Target: a mean nearest-neighbour distance of 2.425 Å for W2SeS3 (single layer), within 0.001 Å. Variable: biaxial strain in its plane. Method: GFN1-xTB in tblite. Runs are available only at -2, -1, 0, +1 and +2 %.

The search begins at +1 %, with a result of 2.439 Å.

Current result: too high. Because stretching a crystal usually moves its atoms apart, the search moves to 0 %. Result: 2.432 Å.

By a linear estimate the target lies at about −1.0 %. The next run is at the nearest available setting, −1 %: 2.426 Å.

This meets the target of 2.425 Å within tolerance, so no further runs are needed.